Among 13 films that contain zirconium, the aim is to find a crystal with a density of states near the Fermi level of 1.06 states/eV per atom, within 0.02 states/eV per atom. Each candidate is calculated in turn, using PBE in VASP.

Each candidate's mean nearest-neighbour distance has been calculated before, and the table below summarizes these results.

| candidate | crystal structure | film | mean nearest-neighbour distance (Å) |
|---|---|---|---|
| ZrNbZn2(010) | Amm2 | 9.5 Å | 2.639 |
| ZrSiGe(010) | Fdd2 | 6.8 Å | 2.637 |
| Zr2Zn(101) | I4/mmm | 15.8 Å | 2.916 |
| ZrNb3Mn2(0001) | – | 11 Å, Zr at the surface | 2.659 |
| ZrHfWN3(010) | Imm2 | 6.7 Å | 2.175 |
| ZrSn2(010) | Fddd | 4.8 Å | 2.986 |
| SrZrGaSb(010) | Amm2 | 8.4 Å | 2.883 |
| YbZrSi2(010) | Amm2 | 8.2 Å | 2.636 |
| Cs2ZrAsP(100) | Immm | 7.8 Å | 2.944 |
| Zr2NbN3(10-10) | P-3m1 | 8.4 Å | 2.131 |
| Zr4C3N(11-20) | R-3m | 8.3 Å | 2.234 |
| ZrPtGe2(100) | Pmn2_1 | 8.2 Å | 2.617 |
| ZrTiN(010) | Cmmm | 3.8 Å | 2.115 |

For films that contain zirconium, a larger mean nearest-neighbour distance has mostly been found together with a higher density of states near the Fermi level in earlier results. The search uses this to decide which candidate to calculate next. For ZrTiN(010), the first crystal calculated, the density of states near the Fermi level is 1.03 states/eV per atom. With the last result too low, Zr2NbN3(10-10) is chosen next for its larger mean nearest-neighbour distance of 2.131 Å. Its calculation gives 0.59 states/eV per atom. Against the rule of thumb, the result for Zr2NbN3(10-10) lies further from the target than before, so the mean nearest-neighbour distance does not account for everything. The search proceeds. Since the result lies below the target, a crystal with a larger mean nearest-neighbour distance is taken next: ZrNbZn2(010), at 2.639 Å, which gives 1.05 states/eV per atom. With this value the crystal meets the requirement, and no further candidates need to be calculated.